Target: a volume per atom of 28.82 Å³ for BaZrSe3 (P6_3/mmc), give or take 0.10 Å³. The setting to find is the pressure. Calculations are done with PBE in CP2K. The available settings are 0, 1, 2 and 3 GPa. There are no runs at any other setting.

Starting point: 3 GPa, which gives 27.51 Å³. We know that pressure lowers the volume per atom. With the current value too low, that points to 1 GPa, and the run there gives 28.86 Å³. That is within the tolerance, so the search stops here. Interpolated between the runs, the setting for exactly 28.82 Å³ is about 1.06 GPa.